# Searching over strain along [111] under uniaxial stress for a target c-axis lattice thermal conductivity at 300 K in SiC (zinc blende)

The task is to find the strain along [111] under uniaxial stress at which SiC (zinc blende) has a c-axis lattice thermal conductivity at 300 K of 437.9 W/(m K). A result within 9.0 W/(m K) counts. We use PBEsol in VASP 6.6.1. We can only run the calculation at a fixed set of settings. These are -3, -1.5, +1.5 and +3 %.

We start at -3 %. The result is 564.6 W/(m K). The first run sat at the edge of the available settings. Its result was too high, so every remaining candidate lies on one side. We try +1.5 % and get 444.0 W/(m K). Target met. At +1.5 % the result is 444.0 W/(m K). The search took two runs in all.